Finding the biaxial strain in the (0001) plane at which Ga2InN3 (P6_3mc) reaches a target volume per atom

To find the biaxial strain in the (0001) plane that gives Ga2InN3 (P6_3mc) a volume per atom of 12.46 Å³ (within 0.01 Å³), I ran a series of PET-MAD-S 1.6 calculations in UPET 0.3.1. Only the following settings can be run: -1.5, -1, -0.5 and 0 %.

I started at 0 %, which gives 12.74 Å³. Here it helps to recall that stretching a crystal usually gives it more volume. The value is currently too high, so the next run uses -0.5 % and gives 12.64 Å³. Fitting a straight line to the last two runs gives roughly -1.40 %. Taking the nearest available setting, -1.5 %, the result is 12.46 Å³. That is within tolerance of the target, so the search stops here.

To keep track, this table collects each run mentioned above in chronological order.

| strain (%) | volume per atom (Å³) |
|---|---|
| 0 | 12.74 |
| -0.5 | 12.64 |
| -1.5 | 12.46 |